Question: which of 9 crystals of space group P4_32_12 has a band gap of 0.9 eV, within 0.2 eV? Band gap was calculated one candidate at a time with HSE06@PBE in GPAW 26.7.0. Before these calculations, all crystal structures were relaxed with PBEsol. The mean atomic mass of each candidate is already known:

```
candidate  mean atomic mass (u)
SO2                       21.35
ZnP2                      42.44
Ge                        72.63
CdP2                      58.12
SeO2                      36.99
CO2                       14.67
TeO2                      53.20
SiO2                      20.03
HgP2                      87.51
```

Earlier results for crystals of space group P4_32_12 show that those with a higher mean atomic mass mostly have a smaller band gap. That guides the choice here. The calculated band gap of ZnP2, the first candidate, is 2.2 eV. Too high, so next a crystal with a higher mean atomic mass: CdP2 (58.12 u), which gives 2.2 eV. Too high. Moving to a higher mean atomic mass, I ran Ge (mean atomic mass 72.63 u) and got 0.9 eV. This crystal meets the target within the tolerance. Total: three runs.